Which of the 14 crystals that contain indium has a band gap of 2.19 eV, give or take 0.09 eV? I checked one candidate at a time with PBE calculations in SIESTA 5.4.2. These calculations start from structures that had already been relaxed with r2SCAN. Below is the mean atomic mass of each candidate, which was known beforehand.

```
candidate     structure  mean atomic mass (u)
In2SbN              R3m                    91
Sc2Al2InN5         C2/m                    33
InAlN2             P3m1                    42
ScZn3InO6           R3m                    41
Ba2VInO6         P4/mmm                    54
Al2In2SbAs2P       Cmmm                    73
La2MgIn9          P-3m1                   111
ZnAlInO4           Imma                    39
Al3InN4            Amm2                    31
Sc3InN4            C2/c                    38
AlGaIn4As6           Cm                    84
In2CdGeO6         P-6m2                    51
Ga5In2As7            Cm                    79
InCuSeS              Cc                    72
```

To choose, I relied on what earlier results show for crystals that contain indium: where the mean atomic mass is higher, the band gap is mostly smaller.

The first candidate was InCuSeS, and its band gap came out as 0.15 eV. With the result too low, Al3InN4 came next because of its lower mean atomic mass (31 u). It gave 2.17 eV. That matches the target of 2.19 eV, so the search among the crystals ended here after two runs.